**Tuning the minimum direct gap of Al2Ga3InN6 (Cm) by varying the biaxial strain in the (010) plane**

Using PBEsol in VASP 6.6.1, we searched for the biaxial strain in the (010) plane at which Al2Ga3InN6 (Cm) has a minimum direct gap of 1.45 eV, within 0.04 eV. Only -3, -1.5, 0, +1.5 and +3 % are available as settings for the runs.

The run at +3 % gives 1.22 eV. Since the first run used an extreme setting and came out too low, the search could only continue in one direction. +1.5 % was next and gave 1.47 eV. The target is reached at +1.5 %, with 1.47 eV. In total we made two runs.